Calculations with PBEsol in VASP are carried out at several settings of biaxial strain in the (110) plane in order to determine where the maximum zone-centre phonon frequency without LO shift of InP (zinc blende) reaches 300 cm⁻¹, within 1 cm⁻¹. Runs can be carried out at -2.25, -1.5, -0.75 and 0 % only.

The search begins at 0 %, where the result is 295 cm⁻¹. With the first run placed at the limit of the range and its value below the target, the choice of direction is fixed. The workflow proceeds to -1.5 %, for which the result is 305 cm⁻¹. A straight line through the last two runs reaches the target at about -0.75 %. The nearest available setting is -0.75 %, which gives 300 cm⁻¹. The deviation from 300 cm⁻¹ is within the tolerance. The search is therefore complete after three runs.